The aim was a volume per atom of 10.737 Å³ for Zr2HfGeO8 (Amm2), with a tolerance of 0.020 Å³, reached by varying the pressure. All runs were done in VASP at the r2SCAN level. Runs were available for 0, 1.5, 3, 4.5 and 6 GPa, and only for these.

The run at 0 GPa came first and yielded 10.971 Å³. The result up to this point was too high, and pressure lowers the volume per atom. The search accordingly moved to 3 GPa, where the value was 10.786 Å³. Moving in the same direction, the next run was at 6 GPa, which gave 10.622 Å³. A linear estimate from the last two runs put the target at about 3.9 GPa. The run was made at 4.5 GPa, the closest setting available, and gave 10.702 Å³. Between the neighbouring settings 3 GPa and 4.5 GPa, the results bracketed the target of 10.737 Å³, yet neither lay within the tolerance. The nearer of the two was 4.5 GPa, at 10.702 Å³. Interpolating in a straight line gave about 3.9 GPa for the target.

All runs are collected in the table below, in the sequence in which they were performed.

```
pressure (GPa)  volume per atom (Å³)
0                             10.971
3                             10.786
6                             10.622
4.5                           10.702
```